The task is to find which of 14 crystals of four elements has an effective hole mass of 0.979 mₑ, to within 0.080 mₑ. Calculations with PBE in Quantum ESPRESSO give the effective hole mass of one candidate at a time. The table below collects the minimum direct gap of every candidate, taken from earlier calculations.

```
candidate	structure	minimum direct gap (eV)
Mg2Zn3Se2S3	R3m	1.518
AlIn2As2P	I-4m2	0.429
BaSc2HfO6	P4/mmm	1.694
CaHf2PbO6	I-42m	3.378
RbKIBr	P4/mmm	3.992
Li5PS4Cl2	Amm2	2.771
KNaH2S2	Pm	2.878
YSc2AlN4	I-4m2	0.466
Sc4CdAs4S	R3m	1.410
Zr2NiPtGe2	P-4m2	0.709
MgZn2CdSe4	P-42m	1.225
ScNbSi2O8	I-4m2	3.030
Y2HfTiO7	Cm	4.349
TiTl2CdTe4	I-42m	1.070
```

For crystals of four elements, earlier results link a larger minimum direct gap to a larger effective hole mass in most cases, and the search relies on this link. We begin with Mg2Zn3Se2S3 and obtain 0.436 mₑ. Since the value is too low, the search moves to Li5PS4Cl2, whose minimum direct gap is larger at 2.771 eV. Its result is 1.497 mₑ. From the last two results, a linear estimate places the target at a minimum direct gap of about 2.159 eV. We choose BaSc2HfO6, whose minimum direct gap of 1.694 eV is nearest, and obtain 1.059 mₑ. The result for BaSc2HfO6, 1.059 mₑ, meets the target, so the search stops after three runs.